**Strain along [0001] under uniaxial stress needed to reach a target band gap in GaAlAs2 (R3m)**

The task is to find the strain along [0001] under uniaxial stress at which GaAlAs2 (R3m) has a band gap of 0.659 eV, to within 0.010 eV. The calculations use PBE in PySCF. All structures were first relaxed with PBEsol. Only then were the listed properties calculated, with a different method. The runs were limited to 0, +1.2, +2.4 and +3.6 %, and any answer has to be chosen from among these settings.

At 0 %, the starting point, the result is 0.850 eV. The search began at one boundary of the settings, where the value proved too high. Moving to the only side left, it tries +2.4 % and finds 0.739 eV. Drawing a straight line through the last two points gives about +4.1 % for the target. The nearest setting we can use is +3.6 %. It gives 0.653 eV. This meets the target within the tolerance, and the search stops after three runs.

The complete set of runs described here is given in the table that follows, in chronological order.

\begin{tabular}{lr}
\hline
strain (\%) & band gap (eV) \\
\hline
0 & 0.850 \\
2.4 & 0.739 \\
3.6 & 0.653 \\
\hline
\end{tabular}